The task is to pick, from 11 crystals of space group I-42d, a crystal whose basal-plane lattice thermal conductivity at 300 K is 33 W/(m K), give or take 2 W/(m K). Each candidate is calculated in turn with PBEsol, using VASP.

The table below lists the Debye temperature of each candidate, known from earlier calculations.

```
candidate  elastic Debye temperature (K)
SiS2                              338.72
GaAlAs2                           353.16
SnS2                              153.42
GaAlN2                            725.98
GaAlP2                            471.91
Cd2TeSe                           170.05
ZnSnP2                            350.57
In2AsP                            262.92
ZnGeAs2                           321.17
Be2SeS                            548.54
CdSiP2                            382.38
```

Let us use what is already known about crystals of space group I-42d. For these crystals, earlier results show that a higher Debye temperature mostly comes with a higher basal-plane lattice thermal conductivity at 300 K, and this helps us decide which candidate to try. We begin the search with SnS2. The result is 1 W/(m K). Since the value is too low, a crystal with a higher Debye temperature is chosen next. This is GaAlAs2, with 353.16 K, and it gives 33 W/(m K). This matches the target of 33 W/(m K), so this crystal is the one we were looking for. The search took two runs.